**Which of the crystals of three elements has the required minimum direct gap?**

Here we search 12 crystals of three elements for a minimum direct gap of 1.21 eV, allowing 0.10 eV either way. Every calculation is an r2SCAN run in GPAW 26.7.0, made for one candidate before moving on.

For every candidate the mean atomic mass is known beforehand, as listed here.

| candidate | structure | mean atomic mass (u) |
|---|---|---|
| MgZnO2 | P4mm | 30.4 |
| BaSi6N8 | Imm2 | 27.9 |
| Sc2Ti2O7 | C2/m | 27.1 |
| Zn5HgSe6 | Pm | 83.4 |
| ZrGeO4 | P2_1/c | 38.0 |
| Cd3TeS2 | P3m1 | 88.2 |
| YAg3Br6 | Fm-3m | 89.2 |
| Cd5PbS6 | Cm | 80.1 |
| MgPbSe2 | R-3m | 97.4 |
| NaBiF4 | R-3m | 51.3 |
| Sr2SnS4 | Ama2 | 60.3 |
| Cd3Te2Se | Imm2 | 111.9 |

Earlier results for crystals of three elements show that those with a higher mean atomic mass mostly have a smaller minimum direct gap. We use this to guide the choice.

We begin with Cd5PbS6, and its minimum direct gap is found to be 1.97 eV. Since the value is too high, we choose YAg3Br6, with a higher mean atomic mass of 89.2 u, and obtain 1.19 eV. That matches the target of 1.21 eV, so this crystal is the one sought.